We want the pressure that brings the change in volume per atom of Fe2PdPt (Cmmm) to -1.0 %, with a tolerance of 0.1 %. To find it, we run calculations with EAM in LAMMPS 22 Jul 2025 at several settings. Only the settings 2, 4, 6 and 8 GPa are open to us, so we work with these.

As a starting point we take 4 GPa, which gives -2.0 %.

That is too low. From one run we cannot tell which way to go, so we try 6 GPa next. It gives -2.9 %.

A linear estimate from the last two runs puts the target at roughly 1.8 GPa. The nearest setting we can use is 2 GPa, which gives -1.0 %.

We are within the tolerance now, and the search stops.

All of the runs so far are collected in the following table, listed in the order they were made.

| pressure (GPa) | change in volume (%) |
|---|---|
| 4 | -2.0 |
| 6 | -2.9 |
| 2 | -1.0 |